Dependence of the lattice parameter a of TiNiSi2Ge2 (C2) on pressure

This section determines the pressure at which the lattice parameter a of TiNiSi2Ge2 (C2) reaches 4.566 Å, within 0.020 Å, using LDA calculations in CP2K 2026.2. Runs can be carried out at 0, 5, 10 and 20 GPa, and at no other setting.

At 0 GPa, the initial run gives 4.887 Å. The value obtained so far is too high. Since pressure usually shortens the lattice parameters, the next run uses 5 GPa, which gives 4.751 Å.

A linear estimate from the last two results places the target near 11.8 GPa. The closest setting available, 10 GPa, yields 4.669 Å. By a linear estimate through the last two points, the target lies at about 16.3 GPa. The next run therefore uses 20 GPa and gives 4.563 Å. The target of 4.566 Å is thereby met within the tolerance, and the search ends after four runs.